The task is to find the biaxial strain in its plane at which BiSb3Te2Se4 (single layer) has a band gap of 1.220 eV, within 0.010 eV, using HSE06@PBE in GPAW 26.7.0. The crystal structures were relaxed with PBE beforehand. Calculations are available only at the following settings: -1.6, -0.8, 0, +0.8 and +1.6 %.

Starting at −1.6 %, the value comes out as 1.381 eV. Because the first setting lay at the limit of the range and the value came out too high, only one side is left to search. The run at −0.8 % gives 1.326 eV. A straight line through the last two runs reaches the target at about +0.74 %. The nearest available setting, +0.8 %, gives 1.224 eV. With this value inside the tolerance, the search is complete after three runs.